At which share of Sn replaced by Ca does the density of SnTe (rock salt) come to 5.5 g/cm³, to within 0.1 g/cm³? We answer this question with PBEsol calculations in VASP. Calculations are available only at the following settings: 0, 25, 50, 75 and 100 %.

At 75 %, the initial run gives 4.9 g/cm³. Because the value is too low and its dependence on the setting is not yet known, a second run follows at 50 %. It gives 5.5 g/cm³. With 5.5 g/cm³ at 50 %, the target is met. The search required two runs.